We ask at which biaxial strain in the (100) plane the mean nearest-neighbour distance of CoNiCu (I4mm) reaches 2.4291 Å, within 0.0020 Å. We answer this with PET-OMat-S calculations in UPET 0.3.1. Calculations are available only at -2, -1, 0, +1 and +2 %.

We begin with -1 %, which gives 2.4438 Å. The current result is too high. It is known that stretching a crystal usually moves its atoms apart. This points to -2 %, which yields 2.4291 Å. It matches 2.4291 Å within the tolerance. The search ends after two runs.